# Screening of crystals of space group P2/m for a target shear modulus

I wanted to find out which of 9 crystals of space group P2/m had a shear modulus of 146.5 GPa, within 4.0 GPa. The candidates were calculated one at a time with r2SCAN in the unnamed code.

Before the search, the formation energy of each candidate was collected from earlier calculations:

```
candidate   formation energy (eV/atom)
TiMo3                          -0.1055
Sc5InN6                        -1.7985
FeRuSe4                        -0.3952
NaScZn4As4                     -0.6082
Si3GeO8                        -2.5937
TaNbMo2                        -0.0926
Si2GeSnO8                      -2.2603
ZrHf3O8                        -3.7415
Al5Co                          -0.1025
```

For crystals of space group P2/m, earlier results had shown that a higher formation energy mostly went with a lower shear modulus. The next candidate was chosen with this in mind. The search began with NaScZn4As4. Its shear modulus came out as 41.3 GPa. To bring the value up, a candidate with a lower formation energy was needed. The choice was Si3GeO8, at -2.5937 eV/atom, and its result was 202.5 GPa. A straight line through the last two results put the target at a formation energy of about -1.9039 eV/atom. Of the remaining candidates, Sc5InN6 came closest, with -1.7985 eV/atom, and it gave 149.2 GPa. This was the crystal that was being looked for, so the search ended.